# Reaching a chosen in-plane stress in Al4C3 (R-3m) by adjusting the biaxial strain in the (0001) plane

Using GPAW 26.7.0 at the PW91 level, we search for the biaxial strain in the (0001) plane that brings the in-plane stress of Al4C3 (R-3m) to −6.92 GPa within 0.70 GPa. Within this study, simulations are restricted to -1.6, -0.8, +0.8 and +1.6 %.

Initially, at −0.8 %, the value is −3.49 GPa. The value so far is too high. Since more stretching needs more tensile stress, the next run uses −1.6 % and gives −7.25 GPa. Since this matches the target of −6.92 GPa within the tolerance, no further runs are needed.